For Ti3SiO8 (C2/m), the goal is a minimum direct gap of 1.49 eV, with a tolerance of 0.02 eV. The setting to vary is the biaxial strain in the (001) plane, and each run is a PBEsol calculation in Quantum ESPRESSO. The available runs cover -2, -1, 0, +1 and +2 % and nothing in between.

A first run at −2 % returns 1.70 eV.

An extreme setting was tried first, and the result was too high. The settings on the far side of it do not exist, so the search turns to 0 %. This run gives 1.49 eV. This lies close enough to the target to end the search.